For VAlFe2 (Heusler), I look for the biaxial strain in the (110) plane at which the volume per atom comes to 10.98 Å³, within 0.03 Å³, using WC in SIESTA 5.4.2. The available runs cover -2, -1, 0, +1 and +2 %, with nothing in between.

At 0 %, the first run comes out at 11.30 Å³.

The value so far is too high. Since stretching a crystal usually gives it more volume, I move to −2 %, which gives 10.99 Å³. That is within the tolerance, and the search stops here.